At which strain along [0001] under uniaxial stress does the mean nearest-neighbour distance of GaInCuO4 (R3m) come to 1.983 Å, within 0.001 Å? We determine this with SevenNet-l3i5 in SevenNet. The available settings are -2, -1, 0, +1 and +2 %, and no others.

At +1 %, the first run yields 1.999 Å. The value so far is too high. Since stretching a crystal usually moves its atoms apart, the next run moves to 0 %, which gives 1.994 Å.

A straight line through the two latest results crosses the target near -2.2 %. We therefore calculate at -2 %, the nearest setting, and get 1.983 Å. This lies within the tolerance of the target, so the search ends.